Calculations with PBE in GPAW 26.7.0 were run for Li2Se (antifluorite) to find the strain along [111] under uniaxial stress giving a volume per atom of 18.316 Å³, within 0.020 Å³. The available settings were -2, -1, 0, +1 and +2 %, and no runs were made at other values.

At -1 %, the first calculation gave 18.083 Å³. The value at that point was too low. Since stretching a crystal usually gives it more volume, the next run used 0 %, which gave 18.196 Å³. From the last two runs, a linear estimate placed the target near +1.1 %. We used the closest available setting, +1 %, and obtained 18.312 Å³. That result was close enough to 18.316 Å³, so the search stopped after three runs.